The mean nearest-neighbour distance of Zn2Cd3Hg2Te7 (R3m) should come to 2.782 Å, within 0.001 Å. The biaxial strain in the (0001) plane that achieves this is sought with PW91 in SIESTA. Runs are possible only at 0, +0.75, +1.5 and +2.25 %.

At 0 %, the first result is 2.774 Å. Because stretching a crystal usually moves its atoms apart, a value that is too low calls for a move toward +0.75 %. There the result is 2.782 Å. This lies within the tolerance. Done in two runs.